### Mean nearest-neighbour distance of TiAl2CoNi2 (Amm2) as a function of pressure: locating a target value

Using SIESTA with PBEsol, a series of runs is made to locate the pressure at which the mean nearest-neighbour distance of TiAl2CoNi2 (Amm2) matches 2.4253 Å to within 0.0020 Å. Calculations can be run only at the following settings: 0, 4, 8 and 12 GPa.

Starting at 12 GPa yields 2.3840 Å. It is known that pressure usually brings the atoms closer together. With the present value too low, the search therefore moves to 4 GPa, which returns 2.4115 Å. The last two points, joined by a straight line, meet the target at around 0.0 GPa. Taking the nearest available setting, 0 GPa, the result is 2.4261 Å. That lies within tolerance of the target of 2.4253 Å, and the search stops after three runs.

A summary of the runs, in the order in which they were undertaken, is given in the following table.

```
pressure (GPa),mean nearest-neighbour distance (Å)
12,2.3840
4,2.4115
0,2.4261
```